The question considered here is which number of layers brings the energy above the bulk of PtSe2 (CdI2 type) to 0.729 J/m², to within 0.002 J/m². It is answered by calculations in the unnamed code with PBE+D3(BJ). Runs were possible at 1, 2, 3 and 5 layers only, and the discussion below is confined to these settings.

As a starting point, the calculation at 1 layer gives 0.650 J/m².

With the initial run placed at the end of the range and its result lying below the target, every remaining candidate setting lies on a single side. Of these, 2 layers is taken next, and it gives 0.707 J/m².

The previous step brought the value closer to the target without reaching it. Continuing in the same direction, a run at 5 layers yields 0.732 J/m².

The target therefore lies between the results at 2 layers and 5 layers, so the next calculation is made at 3 layers, between these two settings. It gives 0.728 J/m².

The deviation from the target is within the tolerance. The search is accordingly complete after four runs.